Using MS2 in GPAW, we calculate the mean nearest-neighbour distance of SrGaGeH (P3m1) at several values of the biaxial strain in the (0001) plane until it reaches 2.144 Å, within 0.002 Å. Here the available settings are 0, +1, +2 and +3 %, and results exist for no others.

A first calculation at 0 % yields 2.135 Å. We know that stretching a crystal usually moves its atoms apart. With the value so far too low, this tells us to continue with +2 %, and that run yields 2.155 Å.

Taking the last two runs as points on a straight line puts the target at roughly +0.9 %. Running at +1 %, as near to that as the settings allow, gives 2.145 Å. This is within the tolerance, so the search ends here after three runs.